## Finding the biaxial strain in the (001) plane at which MnFeNi6 (P4/mmm) reaches a target density

Here the task is to tune the biaxial strain in the (001) plane until the density of MnFeNi6 (P4/mmm) is 8.434 g/cm³, within 0.010 g/cm³. The runs are done with MACE-MPA-0 in MACE 0.3.16. Keep in mind that runs exist for -1, 0, +1 and +2 % only.

The first run, at 0 %, gives 8.502 g/cm³. So far the value is too high. Since stretching a crystal usually lowers its density, the next run uses +1 %, which gives 8.428 g/cm³. That meets the target of 8.434 g/cm³ within the tolerance, and the search ends.